Setting the band gap of MoSe2 (single layer) through the choice of strain along the line at right angles to a shortest lattice vector under uniaxial stress

Task: find the strain along the line at right angles to a shortest lattice vector under uniaxial stress at which MoSe2 (single layer) has a band gap of 2.04 eV ± 0.01 eV, using HSE06 in VASP 6.6.1. Geometries come from an earlier relaxation with PBEsol. You can run the calculation at 0, +0.5, +1 and +2 %, but at no other setting.

We start at 0 % and obtain 2.06 eV. Since the first run, at an extreme setting, came out too high, the search can only move in one direction. +0.5 % is next and yields 2.04 eV. That meets the target 2.04 eV within the tolerance. Search complete after two runs.